Finding the biaxial strain in the (0001) plane at which Co2NiSiGe (P-6m2) reaches a target density

The density of Co2NiSiGe (P-6m2) depends on the biaxial strain in the (0001) plane. Using PBE in VASP 6.6.1, we search for the setting that brings it to 7.730 g/cm³, within 0.030 g/cm³. Runs are available at -3, -1.5, 0, +1.5 and +3 % and at no other settings.

At 0 %, the calculation yields 7.431 g/cm³. It is known that stretching a crystal usually lowers its density. With the present value too low, the search therefore continues with −3 %, and the result is 7.731 g/cm³. With this value the target of 7.730 g/cm³ is met within the tolerance, and the search is finished. If one interpolates between the runs, the value 7.730 g/cm³ itself corresponds to a setting of about −2.99 %.